Matching a required minimum direct gap within crystals that contain fluorine

We search 13 crystals that contain fluorine for one with a minimum direct gap of 10.288 eV to within 0.200 eV, computing each candidate in turn with TASK in GPAW. The structures used here were obtained from an earlier relaxation with PBEsol. For all candidates, the mean atomic mass is available beforehand:

| candidate | structure | mean atomic mass (u) |
|---|---|---|
| InF3 | R-3c | 43 |
| CsF | rock salt | 76 |
| RbF | rock salt | 52 |
| KF | rock salt | 29 |
| InF3 | ReO3 type | 43 |
| NaF | rock salt | 21 |
| PbF2 | fluorite | 82 |
| LiF | rock salt | 13 |
| Cs2NaYF6 | Fm-3m | 49 |
| K3TeF | Pm-3m | 53 |
| GaF3 | R-3c | 32 |
| Cs2NaInF6 | Fm-3m | 52 |
| CsMgF3 | cubic perovskite | 43 |

Guided by earlier results for crystals that contain fluorine, in which the minimum direct gap is mostly smaller where the mean atomic mass is higher, the search proceeds accordingly.

The search begins with CsF. Its calculated minimum direct gap is 7.997 eV. Since the value lies below the target, we choose K3TeF, a crystal with a lower mean atomic mass (53 u). It returns 5.182 eV. K3TeF departs from the rule of thumb, as its result lies further from the target. Factors beyond mean atomic mass play a role. To raise the result, the search moves to a lower mean atomic mass with LiF (13 u), which gives 12.902 eV. Linear estimation gives a mean atomic mass of about 27 u for the target. Among the candidates left, KF lies nearest at 29 u, and its result is 10.075 eV. The value is too low. Next comes NaF, with a lower mean atomic mass of 21 u, giving 10.351 eV. With the target of 10.288 eV met, this crystal is the one sought, found after five runs.